Which of these 12 crystals of space group P4/mmm that contain fluorine has a bulk modulus of 30.66 GPa, within 3.00 GPa? To answer that, the candidates were calculated one at a time with PET-OMAD-S in UPET 0.3.1.

We already have the mean nearest-neighbour distance of each candidate from previous calculations. They are:

| candidate | mean nearest-neighbour distance (Å) |
|---|---|
| BaSrF4 | 2.548 |
| Na2HF | 2.345 |
| TiSF2 | 2.033 |
| BaPbF4 | 2.587 |
| Cs2HF | 3.014 |
| CaCdF4 | 2.341 |
| CsRbF2 | 2.894 |
| HfSF2 | 2.145 |
| SrPbF4 | 2.511 |
| RbKF2 | 2.738 |
| SnSF2 | 2.167 |
| CaPbF4 | 2.411 |

For crystals of space group P4/mmm that contain fluorine, earlier results suggest a trend: the mean nearest-neighbour distance and the bulk modulus tend to move in opposite directions, so those with a larger mean nearest-neighbour distance mostly have a lower bulk modulus. This guides which one to pick.

The first candidate is BaSrF4, and its bulk modulus comes out at 64.14 GPa.

That is too high, so the next candidate should have a larger mean nearest-neighbour distance: CsRbF2, with a mean nearest-neighbour distance of 2.894 Å. It gives 26.34 GPa.

A linear estimate from the last two runs gives a mean nearest-neighbour distance of roughly 2.854 Å. The nearest crystal still available is RbKF2 (2.738 Å), with a result of 28.88 GPa.

This is close enough to the target of 30.66 GPa, so the search ends here, after three runs.